### Target band gap of Sn3N4 (Fd-3m): determination of the pressure

The pressure is sought at which Sn3N4 (Fd-3m) has a band gap of 0.82 eV within 0.03 eV. Each run is a PBEsol calculation in GPAW 26.7.0. The accessible settings are limited to 0, 3, 6, 9 and 12 GPa.

First run: 0 GPa, with 0.54 eV.

Since the first run, at an extreme setting, came out too low, only the settings on one side remain. Setting 6 GPa follows and gives 0.83 eV.

The result is within the tolerance, so the search stops here, after two runs.

Exactly 0.82 eV lies at about 5.79 GPa, by interpolation between runs.